# Search among crystals of two elements for a specified Debye temperature

For 14 crystals of two elements, the Debye temperature is computed one by one with LAK using VASP 6.6.1, until a value of 558.34 K within 20.00 K is found.

The following table gives the mean atomic mass, already known, for every candidate.

| candidate | structure | mean atomic mass (u) |
|---|---|---|
| FeSi | CsCl type | 42.0 |
| AlNi | CsCl type | 42.8 |
| Mg3Sb2 | P-3m1 | 63.3 |
| GeTe | rock salt | 100.1 |
| GeTe | NiAs type | 100.1 |
| ZrN | rock salt | 52.6 |
| InP | wurtzite | 72.9 |
| InP | zinc blende | 72.9 |
| GaN | rock salt | 41.9 |
| Mg3As2 | P-3m1 | 44.6 |
| HgS | zinc blende | 116.3 |
| AlSb | zinc blende | 74.4 |
| SiC | zinc blende | 20.0 |
| GaN | zinc blende | 41.9 |

Among crystals of two elements, those with a higher mean atomic mass have mostly been found to have a lower Debye temperature. The choice is guided accordingly.

For Mg3Sb2, the first candidate, a Debye temperature of 219.51 K is calculated.

Too low a value calls for a lower mean atomic mass, and SiC, with 20.0 u, is calculated next, yielding 1214.07 K.

A straight line through the last two results puts the target at a mean atomic mass of about 48.5 u. Of the candidates left, Mg3As2 comes nearest, at 44.6 u. It gives 310.85 K.

As the value lies below the target, GaN (rock salt) is selected, having a lower mean atomic mass of 41.9 u. It gives 619.66 K.

As the value lies above the target, AlNi is selected, having a higher mean atomic mass of 42.8 u. It gives 571.86 K.

The search is ended here, since this crystal is the one sought. It was found after five runs.